Among 17 crystals that contain zinc, one with an elastic constant C44 of 9.23 GPa, within 2.00 GPa, is sought. Calculations use SevenNet-0+D3(BJ) in SevenNet 0.13.0, one candidate per run. Known formation energies of the candidates, from earlier calculations, are as follows.

```json
[
  {"candidate": "Zn5Hg2Te6S (R3m)", "formation energy (eV/atom)": -0.33},
  {"candidate": "MgZnSi2O6 (R3)", "formation energy (eV/atom)": -2.55},
  {"candidate": "MgZnIn4O8 (F-43m)", "formation energy (eV/atom)": -1.79},
  {"candidate": "ZnO (zinc blende)", "formation energy (eV/atom)": -1.47},
  {"candidate": "ZnCdSiGeO6 (R3)", "formation energy (eV/atom)": -1.87},
  {"candidate": "Zn2HgO3 (R3)", "formation energy (eV/atom)": -1.03},
  {"candidate": "HfZn2O4 (spinel)", "formation energy (eV/atom)": -2.23},
  {"candidate": "Zn2PbO4 (spinel)", "formation energy (eV/atom)": -1.18},
  {"candidate": "MgHf2ZnO6 (R3)", "formation energy (eV/atom)": -2.99},
  {"candidate": "ZnGeN2 (R3m)", "formation energy (eV/atom)": -0.16},
  {"candidate": "Zn2Cd2SeS3 (R3m)", "formation energy (eV/atom)": -0.70},
  {"candidate": "MgZnSn2O6 (R3)", "formation energy (eV/atom)": -1.94},
  {"candidate": "MgZnAl4O8 (F-43m)", "formation energy (eV/atom)": -2.91},
  {"candidate": "MgZn2CdO4 (P3m1)", "formation energy (eV/atom)": -1.66},
  {"candidate": "MgZnCd2O4 (P3m1)", "formation energy (eV/atom)": -1.53},
  {"candidate": "MgZnCd2S4 (P3m1)", "formation energy (eV/atom)": -0.91},
  {"candidate": "ZnSnO2 (I4mm)", "formation energy (eV/atom)": -1.29}
]
```

For crystals that contain zinc, earlier results show that those with a higher formation energy mostly have a lower elastic constant C44. The next candidate is chosen on this basis. Zn2HgO3 is calculated first. Its elastic constant C44 is 20.97 GPa. The result is above the target, so the next candidate has a higher formation energy: Zn2Cd2SeS3, at −0.70 eV/atom. It gives 13.20 GPa. Joining the last two results by a straight line gives a formation energy of roughly −0.53 eV/atom for the target. The closest candidate left is Zn5Hg2Te6S, with −0.33 eV/atom. It gives 8.62 GPa. This crystal meets the target of 9.23 GPa within tolerance. The search ends after three runs.